## Target mean nearest-neighbour distance search across crystals of two elements

We go through 11 crystals of two elements one at a time, computing the mean nearest-neighbour distance with PET-OMAD-S+D3(BJ) in UPET, until one lands within 0.0500 Å of 2.0566 Å. Each candidate comes with a known mean atomic mass, as follows:

| candidate | structure | mean atomic mass (u) |
|---|---|---|
| BiF3 | Pnma | 66.5 |
| SiS2 | P3_221 | 30.7 |
| GeO2 | P6_222 | 34.9 |
| Bi2Te3 | R-3m | 160.2 |
| HfO2 | P2_1/c | 70.2 |
| BaTe | rock salt | 132.5 |
| Sn3N4 | I-43d | 58.9 |
| Mg3P2 | Pn-3m | 27.0 |
| Si3N4 | P6_3/m | 20.0 |
| In2S3 | R-3 | 65.2 |
| InN | zinc blende | 64.4 |

Earlier results for crystals of two elements show that those with a higher mean atomic mass mostly have a larger mean nearest-neighbour distance. This guides the choice of candidates.

The calculation for GeO2, our first pick, gives 1.7339 Å. That is too low, so we move to a crystal with a higher mean atomic mass: InN, at 64.4 u. It gives 2.1471 Å. Linear estimate: a mean atomic mass of about 57.9 u. Nearest remaining candidate: Sn3N4 (58.9 u). Result: 2.0500 Å. That settles it. This crystal is the one sought, found after three runs.